This search looks for the thickness of a film with (001) faces that gives Pt (fcc) a mean nearest-neighbour distance of 2.7094 Å. The tolerance is 0.0020 Å. Each run uses PET-OMAD-S in UPET. Only 5.9, 9.8, 13.7 and 17.6 Å can be used. Other settings are not available for runs.

A first calculation at 13.7 Å gives 2.7374 Å. Too high so far. To find the direction, the next run is at 9.8 Å. The result is 2.7275 Å. The last step closed part of the gap. Going further, to 5.9 Å, gives 2.7100 Å. The result meets the target of 2.7094 Å within the tolerance. The search stops after three runs.